Calculations with PBE in CP2K tell us at which biaxial strain in the (001) plane the minimum direct gap of ZrHfTiGeO8 (I-4) equals 3.31 eV within 0.02 eV. Only the settings 0, +1, +2 and +3 % are available for a run, and the search stays within them.

We start at 0 % and obtain 3.38 eV.

The search starts at the end of the available range, but the value there is too high. As a result, every remaining candidate lies on one side, and +1 % comes next. It yields 3.31 eV.

With this value inside the tolerance, no further run is needed.